Selecting among crystals that contain gallium by minimum direct gap

We look among 14 crystals that contain gallium for one with a minimum direct gap of 0.68 eV, to within 0.06 eV. Each candidate is calculated separately with r2SCAN+rVV10 in VASP. Keep in mind that the geometries come from an earlier relaxation with r2SCAN+D3(BJ). For each candidate the mean atomic mass is known in advance. The values are as follows.

```json
[
  {"candidate": "GaSbTeSe2 (R3m)", "mean atomic mass (u)": 95},
  {"candidate": "GaB4As2N3 (Cm)", "mean atomic mass (u)": 30},
  {"candidate": "Ga5InS6 (Cm)", "mean atomic mass (u)": 55},
  {"candidate": "GaBiTeSe2 (R3m)", "mean atomic mass (u)": 113},
  {"candidate": "Ga8Te4Se3S (P3m1)", "mean atomic mass (u)": 84},
  {"candidate": "GaInS2 (P-6m2)", "mean atomic mass (u)": 62},
  {"candidate": "GaInS3 (Cmc2_1)", "mean atomic mass (u)": 56},
  {"candidate": "Ga5InTe6 (Cm)", "mean atomic mass (u)": 102},
  {"candidate": "Ga4In4Se7S (P3m1)", "mean atomic mass (u)": 83},
  {"candidate": "GaInTeSe (P6_3mc)", "mean atomic mass (u)": 98},
  {"candidate": "GaIn3Se3S (P3m1)", "mean atomic mass (u)": 85},
  {"candidate": "GaTlS2 (P-6m2)", "mean atomic mass (u)": 85},
  {"candidate": "Ga4SeS3 (Cm)", "mean atomic mass (u)": 57},
  {"candidate": "GaIn3Te4 (Pm)", "mean atomic mass (u)": 116}
]
```

We rely on a trend seen earlier for crystals that contain gallium: where the mean atomic mass is higher, the minimum direct gap is mostly smaller. This helps decide which candidate comes next.

Starting with GaInS2, we obtain 1.53 eV.

Since the value is too high, the next choice is GaInTeSe, whose mean atomic mass of 98 u is higher. It yields 0.37 eV.

The result falls short, so we pick GaIn3Se3S, with a lower mean atomic mass of 85 u. Its result is 0.91 eV.

The last two results, joined by a straight line, indicate a mean atomic mass of about 91 u. The next candidate is therefore GaSbTeSe2, whose mean atomic mass of 95 u is closest, and the calculation gives 0.66 eV.

This crystal meets the target of 0.68 eV within the tolerance, so it is the one we were looking for, found after four runs.